Which of 9 crystals of space group I4/mmm that contain oxygen has a density of states near the Fermi level of 0.31 states/eV per atom, within 0.03 states/eV per atom? To find out, I calculated the density of states near the Fermi level of the candidates one at a time with LDA in SIESTA. The following table gives the volume per atom of the candidates, taken from earlier calculations.

| candidate | volume per atom (Å³) |
|---|---|
| HfTa2O6 | 10.1 |
| Ba3SnO4 | 18.7 |
| Ba2IrO4 | 14.7 |
| CuPb2Cl2O2 | 17.2 |
| Ba2NbO4 | 15.4 |
| Sr2IrO4 | 13.2 |
| Ca2CuCl2O2 | 15.0 |
| HfNb2O6 | 10.1 |
| NbPb2O4 | 14.6 |

In earlier results for crystals of space group I4/mmm that contain oxygen, the volumes per atom and densities of states near the Fermi level mostly move in opposite directions, a larger volume per atom going with a lower density of states near the Fermi level. I used this when choosing among the candidates.

The first candidate was HfNb2O6, for which the density of states near the Fermi level came out as 0.90 states/eV per atom.

Since this exceeds the target, I turned to a crystal with a larger volume per atom, namely Ba2NbO4 (15.4 Å³), and obtained 0.36 states/eV per atom.

To bring the value down, the next crystal needed a larger volume per atom. I took CuPb2Cl2O2, with 17.2 Å³, and the result was 0.16 states/eV per atom.

I regret that the search ended without finding a crystal that meets the requirement. By the rule that guided it and by the results obtained, the volume per atom of the wanted crystal should fall between 15.4 Å³ and 17.2 Å³. No untried candidate lies in that interval. Of all the crystals computed, Ba2NbO4 came closest, with 0.36 states/eV per atom.